Which of these 10 crystals of three elements has an effective electron mass of 0.400 mₑ, to within 0.020 mₑ? We work through them one at a time with r2SCAN in GPAW. The following table collects the band gap of the candidates from earlier calculations.

```
candidate	structure	band gap (eV)
Ga3In2As5	Cm	0.457
Ag3SI	R3	0.943
Al2HgS4	I-4	2.544
Ca2NF	P-3m1	1.895
Na3LiH4	Pm-3m	4.105
Mg2ZnN2	P-3m1	1.307
K3BiCl6	Fm-3m	4.444
SiSn3O8	C2/m	2.153
K2GeF6	Fm-3m	7.260
CrAsO4	Cmcm	1.492
```

Earlier results for crystals of three elements show that those with a larger band gap mostly have a larger effective electron mass. We use this to guide the choice among the candidates. We start with K2GeF6, which gives 0.660 mₑ. The result is above the target. We move to a smaller band gap and pick K3BiCl6 (4.444 eV), which gives 0.713 mₑ. This goes against our rule of thumb: K3BiCl6 took us away from the target. So the band gap is only a rough guide, and the search goes on. To bring the value down we choose a smaller band gap: Ca2NF has 1.895 eV and gives 0.386 mₑ. This is close enough to the target of 0.400 mₑ, and the search ends with this crystal after three runs.